What thickness of a film with (11-20) faces gives GaInAs2 (R3m) the ionisation energy we want?

We want the thickness of a film with (11-20) faces at which GaInAs2 (R3m) has an ionisation energy of 4.94 eV, to within 0.01 eV, and we find it with PBE calculations in VASP. Results can be obtained for 4.2, 6.3, 8.4 and 10.6 Å and nothing in between.

At 4.2 Å, the first calculation comes out at 5.19 eV. The opening run sat at one end of the range of settings, and its value was too high. With only one direction left to explore, we move to 8.4 Å, which produces 4.94 eV. With this result inside the tolerance, the search is complete after two runs.